Let's find a crystal among 10 crystals that contain silicon whose estimated Vickers hardness is 5.2 GPa, within 0.3 GPa. We run SevenNet 0.13.0 with SevenNet-l3i5 on one candidate at a time. Earlier calculations give us the volume per atom of every candidate, as listed here:

```
candidate     structure  volume per atom (Å³)
Si3Sn4C            P3m1                  25.0
Si3Ge7             Imm2                  22.6
Si5Sn3               Pm                  25.9
Si4GeC3           P-43m                  12.9
Si9C              I-4m2                  18.3
SiGe2Sn3           P3m1                  28.8
SiGeSn2             R3m                  28.1
SiGe2Sn3N8           C2                  13.2
SiGe        zinc blende                  21.9
Si3Sn5             P3m1                  29.6
```

To choose the next candidate, we lean on earlier results for crystals that contain silicon, which show that those with a larger volume per atom mostly have a lower estimated Vickers hardness.

1. The first candidate is Si4GeC3, which gives 11.2 GPa.
2. The result exceeds the target. The next choice, Si3Sn4C, has a larger volume per atom of 25.0 Å³ and gives 3.8 GPa.
3. The linear estimate from the last two results is a volume per atom of about 22.7 Å³. We take Si3Ge7 (22.6 Å³), the closest one left, and get 5.3 GPa.

That settles it: this is the crystal we were looking for, found after three runs.